Finding the right biaxial strain in the (100) plane for a chosen volume per atom in Mo4SeS7 (Cm)

The goal is a volume per atom of 17.98 Å³ for Mo4SeS7 (Cm), give or take 0.05 Å³. The question is what biaxial strain in the (100) plane gets there. We use r2SCAN+D3(BJ) calculations in VASP to find out. Runs were possible at a fixed set of settings only. These were -1.6, -0.8, 0, +0.8 and +1.6 %.

The first run is at 0 %. It gives 18.19 Å³.

It is known that stretching a crystal usually gives it more volume. With the value too high, the search turns to -0.8 %. The result there is 17.96 Å³.

This is close enough to the target of 17.98 Å³. The search stops after two runs.